This section describes a search over 9 crystals of three elements. The target is a band gap of 4.67 eV, with a tolerance of 0.20 eV, and each band gap is computed with HSE06 in the unnamed code, one candidate at a time. Before these calculations, the structures were relaxed with a different method, PBE. We start from the known mean atomic mass of each candidate, listed here.

| candidate | structure | mean atomic mass (u) |
|---|---|---|
| Mg2SnO4 | spinel | 33.0 |
| AlGaO3 | Cm | 28.9 |
| Ba3Sn2O7 | I4/mmm | 63.5 |
| MgMnTe2 | P-4m2 | 83.6 |
| ZnSiO3 | Pmn2_1 | 28.3 |
| GaAl3N4 | P-43m | 25.8 |
| Ga2PN | P3m1 | 46.1 |
| ZrHfO4 | Pmmn | 55.6 |
| SnPb4S5 | I4/mmm | 110.8 |

In crystals of three elements, as earlier results show, the band gap mostly decreases as the mean atomic mass becomes higher. This served as our guide in the search.

1. The first candidate is SnPb4S5, and its band gap comes out as 0.49 eV.
2. Too low, so we move to a lower mean atomic mass. The candidate Ga2PN has 46.1 u and gives 0.00 eV.
3. With Ga2PN the value went the wrong way, contrary to the rule of thumb. This shows that the mean atomic mass alone does not decide the result, and the search goes on. To bring the value up, we take GaAl3N4, which has a lower mean atomic mass (25.8 u). This gives 4.60 eV.

Since this crystal meets the target, we stop here.